Among 8 crystals of space group F-43m, the aim is one with a lattice parameter a of 6.743 Å, give or take 0.030 Å. The lattice parameter a is calculated with HSE12 in the unnamed plane-wave code for one candidate after another.

The table below lists the mean atomic mass of each candidate, known beforehand.

| candidate | mean atomic mass (u) |
|---|---|
| Fe2PtPb | 128.49 |
| Fe2PtSn | 106.37 |
| GaFe2Pt | 94.12 |
| Fe2PtSi | 83.71 |
| TiCu4Ru | 67.19 |
| TiCu4Ir | 82.38 |
| TiCu4Pt | 82.86 |
| TiCu4Ag | 68.32 |

Earlier results for crystals of space group F-43m show that those with a higher mean atomic mass mostly have a smaller lattice parameter a, which helps guide the choice.

The first candidate is TiCu4Ag, and its lattice parameter a comes out as 6.862 Å.

Too high, then. Next is TiCu4Pt, whose mean atomic mass of 82.86 u is higher, and it yields 6.745 Å.

This crystal fits, and the search ends here.